### Target transverse speed of sound within crystals of space group P2/m

Using PBEsol in the unnamed code, candidates from 10 crystals of space group P2/m are calculated one after another until one has a transverse speed of sound of 2.86 km/s, within 0.09 km/s. Known mean nearest-neighbour distance of the candidates, from earlier calculations, is listed below.

\begin{tabular}{lr}
\hline
candidate & mean nearest-neighbour distance (Å) \\
\hline
LuYF6 & 2.2140 \\
Cd4Te2SeS & 2.8290 \\
TaMoAs4 & 2.5622 \\
AlGaCu2O4 & 1.8698 \\
TiTaNb2C4 & 2.1947 \\
Al5Co & 2.5933 \\
Pb4Te2SeS & 3.0551 \\
Pb2SeS & 2.9807 \\
TiNbMo2 & 2.7031 \\
TaWMo2 & 2.7305 \\
\hline
\end{tabular}

Earlier results for crystals of space group P2/m show that those with a larger mean nearest-neighbour distance mostly have a lower transverse speed of sound. This guides the choice here.

1. The search starts with TaMoAs4, which gives 3.15 km/s.
2. Too high. Next comes TaWMo2, with a larger mean nearest-neighbour distance of 2.7305 Å, giving 2.91 km/s.

The match to 2.86 km/s identifies this crystal as the one sought. Two runs were made in all.